We searched 10 crystals of space group P4_2/mnm for one with a formation energy of -2.532 eV/atom, within 0.100 eV/atom. Each candidate was calculated in turn with PBE in GPAW.

Earlier calculations give the mean nearest-neighbour distance of every candidate. These values are listed below.

| candidate | mean nearest-neighbour distance (Å) |
|---|---|
| Al3Co | 2.3661 |
| MgO | 1.9720 |
| Ga3Co | 2.3788 |
| Ta2ZnO6 | 2.0099 |
| Ta2FeO6 | 2.0087 |
| Cr2TeO6 | 1.9632 |
| CoGe3 | 2.3254 |
| In3Co | 2.6204 |
| MgTa2O6 | 2.0068 |
| WO2 | 1.9823 |

The choice of candidates followed a trend from earlier results for crystals of space group P4_2/mnm. In these, the mean nearest-neighbour distance and the formation energy mostly rise together.

Ga3Co was calculated first. It gives -0.268 eV/atom. The value is too high. The next candidate, MgO, has a smaller mean nearest-neighbour distance of 1.9720 Å and gives -2.595 eV/atom. This crystal meets the target of -2.532 eV/atom, and the search ends.